We searched among 9 crystals of four elements for one with a transverse speed of sound of 2.335 km/s, within 0.080 km/s, calculating the transverse speed of sound of one candidate at a time with MACE-MPA-0 in MACE 0.3.16.

The mean nearest-neighbour distance of each candidate was already known from earlier calculations and is listed below.

| candidate | mean nearest-neighbour distance (Å) |
|---|---|
| Zn2CdTe2S (Cm) | 2.52 |
| W2MoTeO12 (P1) | 1.87 |
| ZrTi2NbN4 (R3m) | 2.18 |
| ZrHfNO (R3m) | 2.23 |
| Cd6TeSe4S (P3m1) | 2.69 |
| Hf2TaIrO8 (Cmm2) | 2.03 |
| Co3PtSi3Ge (Pm) | 2.31 |
| Ba2CaTi3O9 (Cmm2) | 2.05 |
| RbKSnI6 (Pc) | 3.09 |

Among crystals of four elements, earlier results showed that the transverse speed of sound was mostly lower where the mean nearest-neighbour distance was larger. The search followed this trend. For the first candidate, RbKSnI6, the calculation gave 0.724 km/s. Since the value was below the target, the search moved to a smaller mean nearest-neighbour distance with Zn2CdTe2S, at 2.52 Å, which gave 1.939 km/s. According to a straight line through the two latest points, the target corresponded to a mean nearest-neighbour distance near 2.33 Å. We chose Co3PtSi3Ge, whose mean nearest-neighbour distance of 2.31 Å came closest, and obtained 3.152 km/s. After three runs, the search was stopped. The results gathered and the guiding rule placed the mean nearest-neighbour distance of the wanted crystal between 2.31 Å and 2.52 Å, but no remaining candidate had a value there. Of the crystals computed, Zn2CdTe2S came closest, with 1.939 km/s.